The density of SnS2 (R-3m) is to be brought to 4.881 g/cm³, within 0.070 g/cm³, by a suitable choice of share of S replaced by Se. The calculations use rev-vdW-DF2 in VASP. For this question the available settings are 0, 33.3, 66.7, 91.7 and 100 %. No other values can be computed.

The result of the first run, at 100 %, is 5.843 g/cm³.

The search began at the edge of the available settings, where the result came out too high. This leaves one direction open, and the run with 66.7 % gives 5.401 g/cm³.

A linear estimate from the last two results places the target near 27.5 %, so the next run is at 33.3 %, the closest setting. It gives 4.913 g/cm³.

The result lies within the tolerance, and the search stops here.

The following table records each of these runs in sequence, from the first to the last.

```
share replaced (%)  density (g/cm³)
100                           5.843
66.7                          5.401
33.3                          4.913
```